Using MEAM in LAMMPS, we calculate the Young's modulus of 12 crystals of three elements, one at a time, until we find one at 237 GPa within 2 GPa.

Earlier calculations provide the volume per atom of every candidate, as listed here.

<table>
<tr><th>candidate</th><th>volume per atom (Å³)</th></tr>
<tr><td>MnFe2Ni2 (P4/mmm)</td><td>11.7</td></tr>
<tr><td>MnFe2Ni9 (Cmmm)</td><td>11.3</td></tr>
<tr><td>Fe4CoNi2 (R-3m)</td><td>11.6</td></tr>
<tr><td>MnCo3Ni (R3m)</td><td>11.2</td></tr>
<tr><td>MnFeNi (I4mm)</td><td>11.8</td></tr>
<tr><td>FeCo2Ni (Pmm2)</td><td>11.3</td></tr>
<tr><td>Fe4Co3Ni (Im-3m)</td><td>11.6</td></tr>
<tr><td>MnFe2Ni5 (C222)</td><td>11.4</td></tr>
<tr><td>FeCo2Ni (P4/mmm)</td><td>11.2</td></tr>
<tr><td>Fe2CoNi (Imm2)</td><td>11.4</td></tr>
<tr><td>MnFeNi6 (Cmmm)</td><td>11.3</td></tr>
<tr><td>Mn2Co3Ni3 (P-4m2)</td><td>11.3</td></tr>
</table>

For crystals of three elements, earlier results point to an opposite trend: a larger volume per atom mostly means a lower Young's modulus. That trend guides our choice. The search opens with MnFeNi, whose calculated Young's modulus is 146 GPa. We are too low, which points to a crystal with a smaller volume per atom. With 11.2 Å³, FeCo2Ni (P4/mmm) fits, and it gives 236 GPa. This crystal matches the target of 237 GPa, so the search ends after two runs.